Finding the pressure that gives Mg2SiO4 (spinel) a chosen isotopically pure lattice thermal conductivity at 300 K

The task is to find the pressure at which the isotopically pure lattice thermal conductivity at 300 K of Mg2SiO4 (spinel) reaches 35.9 W/(m K), within 0.9 W/(m K). Calculations with PET-MAD-S 1.6 in UPET answer it. Settings are fixed in advance. They are 0, 2.5, 5 and 7.5 GPa, and runs are possible at these only.

At 5 GPa, the first calculation gives 42.5 W/(m K).

The value is above the target. One run does not show which way to go. So a second run is made at 0 GPa, giving 30.6 W/(m K).

A linear estimate from the last two runs points to about 2.2 GPa. The closest setting that can be used is 2.5 GPa. The result there is 36.4 W/(m K).

The result meets the target of 35.9 W/(m K) within the tolerance. The search stops after three runs.

This table repeats each run described above. The rows keep the original order.

| pressure (GPa) | lattice thermal conductivity at 300 K, single isotopes (W/(m K)) |
|---|---|
| 5 | 42.5 |
| 0 | 30.6 |
| 2.5 | 36.4 |